The question here is at which biaxial strain in the (001) plane the minimum direct gap of BaZr2PbO6 (Pmm2) reaches 3.705 eV, to within 0.010 eV. We answer it with PBEsol calculations in VASP 6.6.1. Only a fixed set of settings is available for the runs, namely -3, -2, -1 and 0 %.

The first run, at 0 %, gives 3.518 eV. With the starting setting at one extreme and its result too low, the remaining options all lay in one direction. Following that direction, −1 % was run next and gave 3.609 eV. A straight line through the last two runs reaches the target at about −2.1 %. The nearest available setting is −2 %, which gives 3.701 eV. That is close enough to the target of 3.705 eV, and no further runs were needed. In total the search took three runs.